Finding the pressure that gives Ti2SnPbO6 (P4/mmm) a chosen band gap

Using PBE in VASP, we look for the pressure that brings the band gap of Ti2SnPbO6 (P4/mmm) to 1.262 eV, within 0.006 eV. Any answer must be taken from the settings that can actually be run, which are 0, 3, 6 and 12 GPa.

A first calculation at 0 GPa yields 1.291 eV. With the first run at the end of the available range and its result too high, the search can only move one way. Next is 6 GPa, which gives 1.228 eV. From a straight line through the last two runs, the target should lie near 2.8 GPa. A run at 3 GPa, the nearest setting on offer, gives 1.260 eV. The result lies within the tolerance, which ends the search after three runs.